We want to know at what pressure the band gap of B2PN (Amm2) comes to 0.67 eV, give or take 0.01 eV. To find out, we run GFN1-xTB in tblite. Calculations are limited to this set: 0, 1, 2 and 3 GPa.

Our starting point is 0 GPa, with a result of 0.75 eV. The first run, at the outermost setting, gave a value that is too high. With that, the search can only move in one direction. Next comes 1 GPa, with a result of 0.71 eV. A straight line through the last two runs reaches the target at about 2.0 GPa. The nearest setting available is 2 GPa, which gives 0.67 eV. That is close enough to 0.67 eV, and the search ends after three runs.

To keep track of what was done, the runs are summarised here in the order they were made.

| pressure (GPa) | band gap (eV) |
|---|---|
| 0 | 0.75 |
| 1 | 0.71 |
| 2 | 0.67 |